**Finding the pressure that gives AlGa3O6 (Cm) its target density**

We want the pressure at which the density of AlGa3O6 (Cm) comes to 5.49 g/cm³, give or take 0.02 g/cm³. Calculations with SevenNet-l3i5 in SevenNet should tell us. We can run the calculations at 0, 3, 6, 9 and 12 GPa and at no other settings.

We start at 0 GPa and get 5.22 g/cm³. So far the result is too low. We know that pressure raises the density, so that points to 6 GPa as the next setting. It gives 5.41 g/cm³. A linear estimate from the last two points puts the target near 8.5 GPa, so we run the closest setting, 9 GPa, and get 5.49 g/cm³. That result is within the tolerance, which wraps up the search after three runs.